Here the task is to find, among 13 crystals that contain oxygen, a crystal whose band gap is 3.04 eV, with a tolerance of 0.10 eV. Each candidate is calculated separately with PBE, running CP2K.

For each candidate the formation energy is already available from earlier calculations. I list them here.

| candidate | formation energy (eV/atom) |
|---|---|
| TiRuPb2O6 (I4/m) | -1.630 |
| VPbSeO2 (P4/mmm) | -1.169 |
| MgCu2Si2O6 (R-3) | -1.760 |
| LaTi2BiO6 (P4/mmm) | -2.535 |
| Ca2TeO (R-3m) | -1.963 |
| MgOsO3 (R-3c) | -1.492 |
| TaAlO4 (I4_1/a) | -2.880 |
| Li4TaNb3Ge4O20 (Pm) | -2.212 |
| LaLuSc2O6 (R32) | -3.425 |
| BaSr2Zr3O9 (P4/mmm) | -3.273 |
| AlBiO3 (I4/mcm) | -1.908 |
| NbInO4 (P2/c) | -2.196 |
| Zr2TiPb3O9 (P3m1) | -2.414 |

Earlier results for crystals that contain oxygen show that those with a higher formation energy mostly have a smaller band gap. I use this to guide my choice. Starting with Li4TaNb3Ge4O20, I get 3.43 eV. Since the value lies above the target, I choose a crystal with a higher formation energy. This is Ca2TeO (-1.963 eV/atom), which gives 0.64 eV. A linear estimate from the last two runs gives a formation energy of about -2.177 eV/atom. The closest candidate still available is NbInO4, at -2.196 eV/atom, and it comes out at 3.08 eV. That is within the tolerance, so this is the crystal I was looking for.